The aim is to find the pressure for which ScRu (CsCl type) has a density of states near the Fermi level of 0.82 states/eV per atom, with a tolerance of 0.01 states/eV per atom. Each run is a calculation with PBE in Quantum ESPRESSO. Keep in mind that runs exist for 0, 4, 8, 12 and 16 GPa only.

At 0 GPa, the first run gives 0.93 states/eV per atom. With the first run at the edge of the range and its value too high, there is just one direction left. We continue with 8 GPa and obtain 0.86 states/eV per atom.

From a linear estimate based on the last two runs, the target should lie at about 12.6 GPa. Running at 12 GPa, the closest available setting, gives 0.82 states/eV per atom. Since this is within the tolerance, the search is complete.